The target is a minimum direct gap of 4.5 eV, within 0.1 eV. There are 10 crystals that contain caesium to choose from. Candidates are calculated one by one, using AM05 in SIESTA.

We start from known values. Earlier calculations give the volume per atom of all candidates, listed here.

```
candidate   structure  volume per atom (Å³)
CsLiWO4         F-43m                  21.5
CsBr        CsCl type                  40.0
Cs2TaAgS4        Fddd                  32.8
CsPH2O4        P2_1/m                  14.6
CsS3Cl            R3m                  40.6
CsMg4As2P      P4/mmm                  26.4
CsLiMoO4        F-43m                  21.4
CsK2Bi        Heusler                  42.4
Cs2GeSnCl6         Pm                  34.1
Cs2O             R-3m                  35.7
```

Earlier results cover crystals that contain caesium. In them, the minimum direct gap is mostly smaller where the volume per atom is larger. This helps decide which candidate to try.

The first calculation is for CsPH2O4. It gives a minimum direct gap of 5.5 eV.

That is too high. So the next crystal should have a larger volume per atom. The choice is CsLiMoO4, with a volume per atom of 21.4 Å³. It gives 4.5 eV.

That is close enough to 4.5 eV. So this crystal is the answer. It took two runs.